Tuning the Fermi velocity of Ge2SnPb (Pmm2) by strain along [001] under uniaxial stress

At what strain along [001] under uniaxial stress is the Fermi velocity of Ge2SnPb (Pmm2) equal to 5.48 ×10⁵ m/s, within 0.03 ×10⁵ m/s? PBE calculations in VASP give the answer. The search is limited to -1.6, -0.8, 0, +0.8 and +1.6 %, as runs at other settings are not possible.

A run at +1.6 % yields 5.64 ×10⁵ m/s.

Starting at the extreme setting left a value that is too high. Every remaining setting lies on one side. The next run uses 0 % and gives 5.37 ×10⁵ m/s.

By a straight line through the last two points, the target lies at about +0.65 %. +0.8 % is the nearest setting and gives 5.50 ×10⁵ m/s.

This meets the target of 5.48 ×10⁵ m/s within the tolerance, and the search ends after three runs.